**Selecting among crystals of the NiAs type by c-axis phonon-limited resistivity at 300 K**

We search 16 crystals of the NiAs type for one with a c-axis phonon-limited resistivity at 300 K of 20.89 μΩ cm. A deviation of up to 0.90 μΩ cm is accepted. Each candidate is calculated in turn with PBEsol in the unnamed plane-wave code. The Fermi velocity of every candidate is known from earlier calculations. It is shown below.

```
candidate	mean Fermi velocity (×10⁵ m/s)
VP	2.42
AlRu	5.75
RhTe	5.67
HfS	5.06
ZrS	3.83
LaH	3.31
TiAs	2.73
WP	7.08
NbRh	4.27
LaI	3.82
PtTe	6.68
ScS	3.74
NbN	4.76
AuSn	11.39
ZrAs	4.20
LaS	3.75
```

Earlier results for crystals of the NiAs type show a pattern. Those with a higher Fermi velocity mostly have a lower c-axis phonon-limited resistivity at 300 K. This guides our choice among them. The search begins with LaI, which gives 60.29 μΩ cm. This is above the target. A higher Fermi velocity should help. AuSn has a Fermi velocity of 11.39 ×10⁵ m/s, and its result is 13.95 μΩ cm. The result is too low. The search moves to a lower Fermi velocity. The next candidate is WP, at 7.08 ×10⁵ m/s. It yields 10.78 μΩ cm. Against the rule of thumb, WP moved the value away from the target. The Fermi velocity is therefore not the only thing that matters. The search proceeds. Since the result is too low, the next candidate has a lower Fermi velocity. It is HfS, whose Fermi velocity is 5.06 ×10⁵ m/s. The calculation gives 23.96 μΩ cm. Drawing a straight line through the two latest results gives a Fermi velocity of about 5.53 ×10⁵ m/s. The nearest candidate left is RhTe, with a Fermi velocity of 5.67 ×10⁵ m/s. Its result is 20.64 μΩ cm. This value is close enough to 20.89 μΩ cm. The search is complete after five runs.